Which share of Sn replaced by Pb yields a density of 4.52 g/cm³ (within 0.05 g/cm³) for BaSnS2 (P2_1/c)? We answer with PET-OMat-S calculations in UPET. The set of possible settings consists of 0, 25, 50, 75 and 100 % and nothing in between.

A first run at 100 % returns 5.32 g/cm³. We start at the end of the available settings, and the value comes out too high. The remaining settings all lie on one side, so we take 75 % next and find 5.04 g/cm³.

A linear estimate puts the target at about 29 %. The closest available setting is 25 %, which yields 4.54 g/cm³. This matches the target 4.52 g/cm³ within the tolerance, so no further run is needed. The search uses three runs.